**Step by step: matching a target maximum zone-centre phonon frequency without LO shift among crystals that contain tellurium**

Here we search among 15 crystals that contain tellurium for a maximum zone-centre phonon frequency without LO shift of 216.11 cm⁻¹. A result within 10.00 cm⁻¹ counts as a match. We calculate the candidates one after another with PET-MAD-S 1.6 in UPET 0.3.1.

To guide the search, we can use the mean atomic mass, which is known for all candidates. Here it is:

```
candidate,structure,mean atomic mass (u)
TeSO6,R-3,32
HgPbTe2,P4/mmm,166
HfTeF2,P4/mmm,86
Ge4Te3Se,Cm,94
MgHg2Te2Se,P3m1,127
Ge2Sn2Te3S,Cm,100
Li2ZnGeTe2Se2,P1,71
Mg6TeSeS4,P3m1,40
Zn3Cd4Te6Se,Cm,106
Cd5Hg3Te8,Cm,137
Zn2TeSe,R3m,84
HgSnTeSe,P4/mmm,131
RbTlTe,Pnma,139
CsInTeSe,Pmm2,114
Mg2Cd3Te4S,Cm,93
```

Earlier calculations on crystals that contain tellurium show a trend that guides our choice: crystals of this kind with a higher mean atomic mass mostly have a lower maximum zone-centre phonon frequency without LO shift.

Our first choice is TeSO6, and the calculation gives 815.43 cm⁻¹. Since the value exceeds the target, the next candidate should have a higher mean atomic mass. The calculation for HgPbTe2, whose mean atomic mass is 166 u, gives 91.41 cm⁻¹. If we draw a straight line through the last two results, it reaches the target at a mean atomic mass of roughly 143 u. The closest remaining candidate is RbTlTe (139 u), which gives 117.32 cm⁻¹. Joining the last two results with a straight line points to a mean atomic mass near 36 u. We choose Mg6TeSeS4, whose mean atomic mass of 40 u is closest, and get 403.45 cm⁻¹. From a straight line through the two most recent results, we aim for a mean atomic mass of about 105 u. The nearest candidate left is Zn3Cd4Te6Se, at 106 u, and the calculation gives 200.79 cm⁻¹. The last two results define a straight line, and that line meets the target at a mean atomic mass of about 101 u. Of the remaining candidates, Ge2Sn2Te3S, with 100 u, is the best match. It gives 211.37 cm⁻¹. This falls within the tolerance, so the search is complete after six runs, and this crystal is our answer.